Goal: a lattice parameter a of 5.8180 Å ± 0.0100 Å for CdS (zinc blende), by varying the share of Cd replaced by Mg. Calculations: r2SCAN, the unnamed code. The available settings are 0, 25, 50, 75 and 100 %, and no others.

At 75 %: 5.7139 Å. This is too low. To find the direction, a second run at 50 % gives 5.7675 Å. Drawing a straight line through the last two results gives roughly 26 %. The closest setting, 25 %, yields 5.8223 Å. The target of 5.8180 Å is met within the tolerance, and the search stops here.

Here are the runs in the order they were carried out.

| share replaced (%) | a (Å) |
|---|---|
| 75 | 5.7139 |
| 50 | 5.7675 |
| 25 | 5.8223 |